### Search among crystals that contain sulfur for a given band gap

Which of 13 crystals that contain sulfur has a band gap of 2.088 eV, within 0.100 eV? The band gap is calculated with MS2 in GPAW, one candidate at a time. The calculations used structures previously relaxed with LDA. Candidates and their mean atomic masses, known in advance:

\begin{tabular}{lrr}
\hline
candidate & structure & mean atomic mass (u) \\
\hline
Zn2SeS & P-4m2 & 60 \\
ZnAlGaS4 & I-4 & 41 \\
HfS2 & P4\_2/nmc & 81 \\
GeBiSbS4 & I-4m2 & 76 \\
Cd2SeS & R3m & 84 \\
Mg2SeS & R3m & 40 \\
Zn4Se3S & P-43m & 66 \\
HfS2 & Pca2\_1 & 81 \\
Hg2SeS & R3m & 128 \\
Zn4SeS3 & P-43m & 55 \\
Al2GaInS6 & Cm & 43 \\
NaNbSeS & P-6m2 & 57 \\
ZnAlBiS4 & I-4 & 61 \\
\hline
\end{tabular}

Earlier results for crystals that contain sulfur show that those with a higher mean atomic mass mostly have a smaller band gap. This trend, which holds for crystals that contain sulfur, was used to guide the choice.

Starting with Hg2SeS, a band gap of 0.000 eV is obtained.

Since the result is too low, Cd2SeS follows, its mean atomic mass being lower at 84 u. It gives 1.093 eV.

Linear estimate: mean atomic mass about 44 u. The closest remaining candidate is Al2GaInS6, at 43 u. Result: 2.751 eV.

The target corresponds, by a straight line through the two latest results, to a mean atomic mass of about 59 u. Zn2SeS is closest at 60 u. It gives 2.132 eV.

With this result the search ends, since this crystal is the one being looked for.